## Finding a target maximum zone-centre phonon frequency without LO shift in crystals that contain selenium

Among 12 crystals that contain selenium, we look for a maximum zone-centre phonon frequency without LO shift of 277 cm⁻¹ within 8 cm⁻¹. Candidates are run one after another, with PET-MAD-S 1.6 in UPET 0.3.1. Earlier calculations give the mean nearest-neighbour distance of each candidate. They are listed below.

```
candidate,structure,mean nearest-neighbour distance (Å)
MgCdSe2,P3m1,2.598
AlAuSe2,P3m1,2.438
GaCuSeS,P-4,2.333
Pb3SeS2,C2/m,2.993
Hg3SnTe2Se2,Pmmm,2.965
Zn2Pb2TeSe2S,P3m1,2.612
HfWSe5,I4mm,2.408
P3Se2S,P-3m1,2.605
HfSiSe,P4/nmm,2.669
Hg2TeSe,P3m1,2.725
Sn3TeSe2,Immm,3.029
Cd4SeS3,Pmm2,2.558
```

In crystals that contain selenium, a lower maximum zone-centre phonon frequency without LO shift mostly goes with a larger mean nearest-neighbour distance, according to earlier results. This guides the search.

For Cd4SeS3, the first candidate, the maximum zone-centre phonon frequency without LO shift is 290 cm⁻¹. Above target. P3Se2S has a larger mean nearest-neighbour distance, 2.605 Å, and gives 253 cm⁻¹. The linear estimate is a mean nearest-neighbour distance of about 2.575 Å. The closest remaining candidate is MgCdSe2, at 2.598 Å, which gives 279 cm⁻¹. This crystal fits, and the search is done after three runs.